Finding a crystal with a chosen band gap among crystals that contain zinc

Question: which of 10 crystals that contain zinc has a band gap of 3.96 eV, within 0.20 eV? The band gap is calculated one candidate at a time with optB86b-vdW in VASP 6.6.1. Structures were relaxed beforehand with PBE+D3(BJ).

Candidates with their known mean atomic mass:

| candidate | mean atomic mass (u) |
|---|---|
| ZnCdSn2O4 (P4/nmm) | 59.90 |
| ZnGeBr6 (R3) | 77.18 |
| ZnWO4 (C2/c) | 52.20 |
| MgZnSn2O4 (P4/nmm) | 48.89 |
| ZnHgSn2O4 (P4/nmm) | 70.92 |
| ZnCdCl4 (C2/m) | 53.27 |
| Mg2ZnCdCl8 (P-1) | 42.50 |
| MgZnCl4 (C2/m) | 38.58 |
| ZnCuSn2O4 (P4/nmm) | 53.79 |
| ZnCd2Cl6 (C2/m) | 55.88 |

Among crystals that contain zinc, a higher mean atomic mass has mostly gone with a smaller band gap in earlier results. The search uses this to pick candidates.

The search starts at ZnCuSn2O4, which gives a band gap of 0.00 eV. Below target. Next is MgZnCl4, with a lower mean atomic mass of 38.58 u: 4.32 eV. A straight line through the last two results puts the target at a mean atomic mass of about 39.85 u. Nearest remaining: Mg2ZnCdCl8 (42.50 u), which gives 4.07 eV. This crystal matches the target within the tolerance, which ends the search after three runs.